## Films that contain strontium: selection by ionisation energy

To identify which of 14 films that contain strontium had an ionisation energy of 7.5 eV within 0.2 eV, the candidates were calculated individually with PBE in Quantum ESPRESSO. For each candidate, the band gap obtained in earlier calculations is listed in the table that follows.

```
candidate        crystal structure                     film  band gap (eV)
BaSrO2(11-20)                    –   8 Å, Ba at the surface           1.69
SrCd2Sb2(11-20)              P-3m1                    4.8 Å           1.29
SrCdGeTe4(100)               P-42m                   12.6 Å           0.60
SrPbS2(001)                      –  12 Å, Pb at the surface           1.46
SrTe(110)                rock salt                    9.5 Å           1.80
Sr2RuMoO6(100)                I4/m                   11.2 Å           0.19
SrSnN2(100)                 P4/nmm                    4.0 Å           0.45
Sr2HfRuO6(100)                I4/m                    5.7 Å           0.20
SrPbF4(11-20)                 R-3m                    6.3 Å           4.43
Sr2HfSnO6(100)                I4/m                   11.5 Å           2.67
SrTe2(001)                    Pa-3                    4.0 Å           1.39
BaSrCl2F2(110)                Imma                    4.3 Å           5.51
SrH2(111)                 fluorite                   16.9 Å           1.29
SrMgF4(010)                 Cmc2_1                    7.4 Å           6.33
```

For films that contain strontium, previous results indicated that the band gap and the ionisation energy mostly rose together, those with a larger band gap having a higher ionisation energy. This informed the selection.

1. For SrCdGeTe4(100), the first candidate, the calculated ionisation energy was 5.4 eV.
2. To raise the result, a candidate with a larger band gap was selected, namely Sr2HfSnO6(100) (2.67 eV). It gave 6.0 eV.
3. Being too low, the result led to the choice of SrPbF4(11-20), a crystal with a larger band gap of 4.43 eV, which yielded 5.9 eV.
4. Contrary to the rule of thumb, the calculation for SrPbF4(11-20) led away from the target. The band gap was therefore not a complete guide. As the value fell short of the target, the next candidate was SrMgF4(010), whose band gap was larger at 6.33 eV. The result was 8.1 eV.
5. A linear estimate based on the last two results gave a band gap of about 5.81 eV. The candidate BaSrCl2F2(110), with 5.51 eV, was closest and resulted in 7.5 eV.

The crystal was therefore the one sought, and the search concluded.